Target: a density of states near the Fermi level of 0.30 states/eV per atom, with a tolerance of 0.01 states/eV per atom, from a pool of 8 crystals of space group P-6m2. We calculate candidates one by one with r2SCAN in VASP 6.6.1. Structure relaxation was done first, with r2SCAN+rVV10, and the values here build on those structures. Listed below is the known mean atomic mass for each of the candidates.

```
candidate  mean atomic mass (u)
TiSiC2                     25.0
MoSnTe4                   120.8
NbMoTe4                   116.5
ZrMoTe4                   116.3
ReMoTe4                   132.1
PtMoTe4                   133.6
TiMoTe4                   109.0
HfSiC2                     57.6
```

We can use what is known for crystals of space group P-6m2. In earlier results, those with a higher mean atomic mass mostly had a higher density of states near the Fermi level, so that is how we pick. The first calculation, for TiSiC2, gives a density of states near the Fermi level of 0.09 states/eV per atom. The result falls short, so we pick HfSiC2, whose mean atomic mass is higher at 57.6 u. We get 0.16 states/eV per atom. Drawing a line through the last two points, the target sits near a mean atomic mass of 122.8 u. MoSnTe4 comes closest with 120.8 u and gives 0.30 states/eV per atom. That matches the target 0.30 states/eV per atom within the tolerance, so this is the crystal we wanted.